This section looks for the biaxial strain in the (11-20) plane at which the volume per atom of Si (P6_3/mmc) comes to 19.08 Å³ (to within 0.05 Å³). The calculations use PBEsol in Quantum ESPRESSO 7.5. Calculations can be run only at the following settings: -3.6, -2.4, -1.2 and 0 %.

The search starts at 0 %. The result there is 20.02 Å³. As things stand the result is too high. We know that stretching a crystal usually gives it more volume, and this points towards −2.4 %. That setting gives 19.35 Å³. A linear estimate from the last two runs puts the target at roughly −3.4 %. We therefore run at −3.6 %, the closest available setting, and obtain 19.06 Å³. The result falls within the tolerance, so no further runs are needed. In all, three runs were made.